We want the strain along [0001] under uniaxial stress at which Mg2SnF6 (P-62m) has a volume per atom of 12.933 Å³, within 0.006 Å³. To find it, runs are made with LDA in GPAW 26.7.0. Calculations can be run only at the following settings: -1, -0.5, 0, +0.5 and +1 %.

At 0 %, the starting point, the result is 12.885 Å³. The current value is too low. It is known that stretching a crystal usually gives it more volume, so the appropriate next step is +1 %, for which the value is 12.947 Å³. Since the target falls between the values at 0 % and +1 %, we try +0.5 %, which lies in between, and obtain 12.917 Å³. No available setting meets the tolerance. The neighbouring settings +0.5 % and +1 % give results on either side of 12.933 Å³, and the closest is +1 %, at 12.947 Å³. Interpolating linearly between them, the target would be reached at roughly +0.77 %.